Progress on a search of crystals that contain tantalum by density

This search covers 11 crystals that contain tantalum. The aim is a density of 15.52 g/cm³, with a tolerance of 0.30 g/cm³, and the density is computed with PET-OMat-S in UPET for one candidate at a time.

The following table lists the mean atomic mass of each candidate, known before the search.

<table>
<tr><th>candidate</th><th>structure</th><th>mean atomic mass (u)</th></tr>
<tr><td>TaVW2</td><td>P2/m</td><td>150</td></tr>
<tr><td>TaAgW2</td><td>Cmm2</td><td>164</td></tr>
<tr><td>Ta4W2CN5</td><td>Pm</td><td>98</td></tr>
<tr><td>TaV2WC4</td><td>C2/m</td><td>64</td></tr>
<tr><td>Ta2NbWMo2C3N3</td><td>Cm</td><td>76</td></tr>
<tr><td>Sc3Ta3Cd2</td><td>P-4m2</td><td>113</td></tr>
<tr><td>TaAl2Pt</td><td>I4/mmm</td><td>107</td></tr>
<tr><td>Ta7NbN8</td><td>P-6m2</td><td>92</td></tr>
<tr><td>HfTaPd2Si4</td><td>Pm</td><td>86</td></tr>
<tr><td>TaNbAsP</td><td>Pc</td><td>95</td></tr>
<tr><td>TaAsO5</td><td>C2/c</td><td>48</td></tr>
</table>

A useful guide comes from earlier results for crystals that contain tantalum: where the mean atomic mass is higher, the density is mostly higher as well. The search begins with TaV2WC4, with a density of 10.68 g/cm³. The target lies higher, so we went to a crystal with a higher mean atomic mass: Sc3Ta3Cd2, at 113 u, which gives 9.26 g/cm³. The result for Sc3Ta3Cd2 moved away from the target, against the rule of thumb, so the mean atomic mass is not all that counts. Since the value is too low, we picked TaAgW2, which has a higher mean atomic mass of 164 u. The result is 16.07 g/cm³. A straight line through the last two results puts the target at a mean atomic mass of about 160 u. Of the remaining candidates, TaVW2 (150 u) comes nearest, and it gives 15.57 g/cm³. With this value inside the tolerance, the search is complete and this crystal is the answer.